We look for a crystal with a formation energy of -1.825 eV/atom within 0.070 eV/atom among 11 crystals that contain potassium. Each candidate gets its own MACE-MPA-0+D3(BJ) calculation in MACE. Earlier calculations give the volume per atom of each candidate, as the following table lists.

```
candidate    structure  volume per atom (Å³)
KZr2BiO6        P4/mmm                  14.4
KLaTi2O6         I-42m                  11.9
KCuO            I4/mmm                  19.5
K6Br4O            R-3c                  32.3
KGaSiO4           P6_3                  15.1
KYSi2O6          I-42m                   9.4
K2Ag2SiGeO6         C2                  15.0
KScTi2O6         I-42m                  11.0
RbKSn2O3          R-3m                  23.1
K2LaLuTe4         C2/m                  35.3
K3GaO3            C2/m                  17.8
```

For crystals that contain potassium, earlier results link a larger volume per atom mostly to a higher formation energy. We pick candidates with this in mind.

We start with KLaTi2O6, which gives -3.248 eV/atom.

Since the value is too low, we choose K6Br4O, with a larger volume per atom of 32.3 Å³, and obtain -1.804 eV/atom.

This meets the target -1.825 eV/atom, so this crystal is the one we look for. The search ends after two runs.